## Finding the share of Cl replaced by Br that gives KCl (CsCl type) a target mean nearest-neighbour distance

For KCl (CsCl type), the mean nearest-neighbour distance should come to 3.2725 Å, within 0.0080 Å. Calculations with PBEsol in Quantum ESPRESSO determine the share of Cl replaced by Br needed. Calculations are available only at the following settings: 0, 25, 50, 75 and 100 %.

The first run, at 100 %, gives 3.3956 Å.

Starting at an extreme setting gave a value above the target. The remaining candidates therefore all lie on one side, and 50 % is tried next. The result is 3.3175 Å.

The last two runs, joined by a straight line, point to about 21 %. The run at 25 %, the nearest setting, gives 3.2737 Å.

The result is close enough to the target of 3.2725 Å, and the search stops here.

The runs described above are gathered here, with the earliest first.

| share replaced (%) | mean nearest-neighbour distance (Å) |
|---|---|
| 100 | 3.3956 |
| 50 | 3.3175 |
| 25 | 3.2737 |